The task is to find a pressure for HgPbSeS (R3m). At that pressure, the band gap should be 0.35 eV, within 0.01 eV. Calculations with mBJ in VASP answer this. The geometries were not relaxed in this step. They had been relaxed with PBEsol before. The settings at which a calculation may be performed are restricted to 0, 1, 2 and 4 GPa.

Start at 0 GPa. The result is 0.42 eV. The first value was too high. It came from a setting at the end of the range. Every other setting lies on the same side. We try 2 GPa and get 0.35 eV. The target is 0.35 eV, and this is within the tolerance. We stop here.